The task is to find the share of Si replaced by Sb at which Si4C (I-4m2) has a density of states near the Fermi level of 0.122 states/eV per atom, allowing a deviation of 0.008 states/eV per atom. To do so, we perform calculations with LDA in CP2K. In the present case, a calculation can be run at 0, 2.5, 6.25 and 12.5 % only.

Our starting point is 2.5 %, which gives 0.108 states/eV per atom. The result falls short of the target. With only one point, the right direction is unknown, so a second calculation follows at 0 %. It gives 0.104 states/eV per atom.

Assuming a straight line through the two most recent points, we expect the target at about 11.2 %. The run at 12.5 %, the nearest available setting, gives 0.213 states/eV per atom. The runs at 2.5 % and 12.5 % lie on either side of the target. We therefore choose 6.25 %, which lies between them, and obtain 0.147 states/eV per atom. This search finds no suitable setting. The target of 0.122 states/eV per atom lies between the results of the neighbouring settings 2.5 % and 6.25 %, and both are outside the tolerance. The result of 2.5 %, 0.108 states/eV per atom, is the closer one. If we draw a straight line between the two results, it reaches the target at about 3.8 %.

All of the calculations described above are gathered below, listed in the order in which they were made.

```
share replaced (%)  DOS within 0.4 eV of the Fermi level (states/eV per atom)
2.5                                                                     0.108
0                                                                       0.104
12.5                                                                    0.213
6.25                                                                    0.147
```